**Target strain normal to the plane of HBr (Cmc2_1): scan over biaxial strain in the (001) plane**

The task was to find the biaxial strain in the (001) plane at which the strain normal to the plane of HBr (Cmc2_1) reached -0.83 %, within 0.20 %. This was answered with calculations using r2SCAN+D3(BJ) in GPAW 26.7.0. Runs could be carried out only at -2.4, -1.2, +1.2 and +2.4 %.

The search began with a run at -1.2 % and a result of 0.85 %.

The next setting followed from physics: a crystal that is stretched in a plane usually gets thinner across it. As the value was too high, we ran +2.4 %, which gave -1.83 %.

The last two runs, joined by a straight line, pointed to about +1.1 %. The next run was therefore made at +1.2 %, the nearest available setting, and gave -0.89 %.

The value fell within the tolerance around the target of -0.83 %, which ended the search.